Among 10 crystals that contain sodium, one with a density of 1.692 g/cm³ (tolerance 0.100 g/cm³) is wanted. Candidates are calculated singly with PBEsol in VASP 6.6.1.

The mean atomic mass is available for each candidate beforehand:

```
candidate                   mean atomic mass (u)
NaI (P6_3/mmc)                              74.9
NaAg (Fd-3m)                                65.4
Na3Cl (P4/mmm)                              26.1
NaLaTe2 (P4/nmm)                           104.3
NaCl (zinc blende)                          29.2
Na3Ga (Fm-3m)                               34.7
NaCl (NiAs type)                            29.2
NaMoH6 (Fm-3m)                              15.6
Na3Ga (ReO3 type)                           34.7
NaZnCl3 (cubic perovskite)                  38.9
```

For crystals that contain sodium, earlier results link a higher mean atomic mass to a higher density in most cases. This trend guides which candidate is tried next.

The search begins with NaAg, whose density is 5.326 g/cm³. Since the value is too high, we choose NaMoH6, whose mean atomic mass is lower at 15.6 u. The result is 1.693 g/cm³. It is the crystal that was looked for, found after two runs.